The question is at which strain along [1-100] under uniaxial stress the transverse strain of Zn3CdS4 (P3m1) comes to 0.574 %, within 0.070 %. The runs use Stillinger-Weber in LAMMPS. Calculations can be done at -2.4, -1.2, +1.2 and +2.4 % and at no other setting.

Start at -1.2 %. The run gives 0.366 %.

The value so far is too low. Since a crystal that is stretched in one direction usually shrinks across it, the next setting is -2.4 %. It gives 0.727 %.

The target 0.574 % falls between two neighbouring settings, -2.4 % and -1.2 %. Neither result is within the tolerance. The search stops here. The nearest result comes from -2.4 % and is 0.727 %. Interpolating linearly, the target would be reached at about -1.9 %.